We want to find the pressure at which CaC2 (I4/mmm) has a mean nearest-neighbour distance of 1.6925 Å, give or take 0.0030 Å. The runs use RPBE in GPAW 26.7.0. The set of settings that can be run is fixed to 0, 5, 10, 15 and 20 GPa.

Running at 15 GPa first, we obtain 1.6623 Å.
The result so far is too low. Since pressure usually brings the atoms closer together, the next run moves to 10 GPa, which gives 1.6753 Å.
A linear estimate from the last two runs suggests 3.4 GPa. The nearest setting on offer is 5 GPa, and it gives 1.6905 Å.
This meets the target within the tolerance. The search took three runs in total.

Every run so far appears in the table below, in the order in which it was made.

| pressure (GPa) | mean nearest-neighbour distance (Å) |
|---|---|
| 15 | 1.6623 |
| 10 | 1.6753 |
| 5 | 1.6905 |